### Finding the right biaxial strain in the (0001) plane for a chosen density in TaMoSiC (R3m)

We look for the biaxial strain in the (0001) plane that gives TaMoSiC (R3m) a density of 9.55 g/cm³, within 0.01 g/cm³. Each run is a PET-OMat-S calculation in UPET 0.3.1. Runs were possible at a fixed set of settings only. These were -0.8, 0, +0.8 and +1.6 %.

At 0 %, the calculation gives 9.64 g/cm³. The search tries +0.8 % next and gets 9.60 g/cm³. The reason for this choice is simple. The value was too high, and stretching a crystal usually lowers its density.

A linear estimate puts the target at roughly +1.80 %. We try +1.6 %, the nearest setting, and get 9.55 g/cm³. The target is reached, and the search ends after three runs.